Biaxial strain in the (001) plane required for a given volume per atom in NaLiCu2Se2 (Immm)

Calculations with PBEsol in the unnamed code locate the biaxial strain in the (001) plane that brings the volume per atom of NaLiCu2Se2 (Immm) to 25.22 Å³, within 0.05 Å³. The computed data cover only the settings -2, -1, 0, +1 and +2 %.

Initially, at 0 %, the value is 24.97 Å³. The value so far is too low. Since stretching a crystal usually gives it more volume, the next run uses +1 %, which gives 25.23 Å³. As this lies within the tolerance, no further runs are needed. The search took two runs. Interpolation between the runs places the exact value of 25.22 Å³ at about +0.96 %.